### Search over biaxial strain in the (100) plane for a specified minimum direct gap of ScAlGa2O6 (Cm)

The aim is to establish, by PBE calculations in CP2K 2026.2, the biaxial strain in the (100) plane at which the minimum direct gap of ScAlGa2O6 (Cm) equals 2.723 eV to within 0.010 eV. Only the settings -1.5, -0.75, 0, +0.75 and +1.5 % are available for calculation.

Starting at 0 %, the value obtained is 2.774 eV. Too high, and the direction is not yet known, so a second point was taken at +1.5 %, giving 2.658 eV. On a linear estimate the target lies at roughly +0.66 %, so the next run was at +0.75 %. It gives 2.717 eV. This meets the target of 2.723 eV within tolerance. The search is complete after three runs.